**The density of states near the Fermi level of crystals of space group Pmn2_1: a screening for a target value**

Out of 10 crystals of space group Pmn2_1, one is sought whose density of states near the Fermi level equals 0.74 states/eV per atom within 0.02 states/eV per atom. The density of states near the Fermi level is computed candidate by candidate with LDA in FLEUR. Before these calculations, all structures had been relaxed with PBEsol.

The table below lists the candidates together with their mean atomic mass, which is already known.

```
candidate	mean atomic mass (u)
NiPtSiGe	88.62
ZrNiSi2	51.52
TiAl2Ni	40.13
Ru2SiGe	75.71
Pd2SiGe	78.39
TiAl2Pt	74.23
NiPdGe2	77.59
Cu2AgSn	88.42
Pt2SiGe	122.72
ZnCuSi2	46.27
```

For crystals of space group Pmn2_1, the density of states near the Fermi level has mostly decreased as the mean atomic mass increased in earlier results. The choice of the next candidate follows this pattern.

The calculation begins with Pt2SiGe and yields 0.23 states/eV per atom. Too low a value calls for a lower mean atomic mass. The candidate TiAl2Pt, with 74.23 u, is calculated next and gives 0.67 states/eV per atom. The result is below the target. Moving to a lower mean atomic mass leads to ZrNiSi2, whose mean atomic mass is 51.52 u. The calculation gives 0.30 states/eV per atom. The rule of thumb fails for ZrNiSi2, whose result lies further from the target. Other factors besides the mean atomic mass must play a role. The search proceeds. Since the result is too low, a candidate with a lower mean atomic mass is chosen. TiAl2Ni has a mean atomic mass of 40.13 u and gives 0.73 states/eV per atom. It meets the target of 0.74 states/eV per atom within the tolerance. The search ends after four runs.